## Which pressure gives TaVSe5 (I4mm) the mean nearest-neighbour distance we want?

The task is to find the pressure at which TaVSe5 (I4mm) has a mean nearest-neighbour distance of 2.3171 Å, within 0.0030 Å, using PBEsol calculations in GPAW 26.7.0. Not every setting is open to calculation. Runs can be carried out at 0, 1, 2, 3 and 4 GPa only.

Starting at 4 GPa, the calculation gives 2.2784 Å. The result so far is too low, and physics points the way: pressure usually brings the atoms closer together. Moving accordingly to 3 GPa gives 2.2907 Å. A straight line through the last two runs reaches the target at about 0.9 GPa. The nearest available setting is 1 GPa, which gives 2.3190 Å. That is within the tolerance, so the search ends after three runs.